Problem: find the pressure for which the transverse speed of sound of BaTiO3 (R3m) equals 4.7 km/s within a tolerance of 0.1 km/s. Calculations use PBEsol in VASP. Consider only 0, 4, 8 and 16 GPa, since runs at any other setting are not possible here.

We begin at 0 GPa and obtain 3.1 km/s. The first value is too low, and it was obtained at an end of the range. Only one direction is left. Setting 8 GPa gives 3.9 km/s. A straight line through the last two runs reaches the target at about 16.0 GPa. The nearest available setting is 16 GPa, which gives 4.7 km/s. This lies within the tolerance, and the search ends.